The strain along [110] under uniaxial stress at which NbP (I4_1md) has a uniaxial stress of 3.15 GPa (tolerance 0.60 GPa) is determined from a series of PBEsol calculations with VASP 6.6.1. Calculations are available only at -1.6, -0.8, +0.8 and +1.6 %.

The first run, at −0.8 %, gives −3.04 GPa. It is known that more stretching needs more tensile stress. As the value so far is too low, the search continued with +1.6 %. The result was 6.23 GPa. A straight line through the last two runs reaches the target at about +0.80 %. The nearest available setting is +0.8 %, which gives 3.19 GPa. This meets the target within the tolerance. No further runs were made.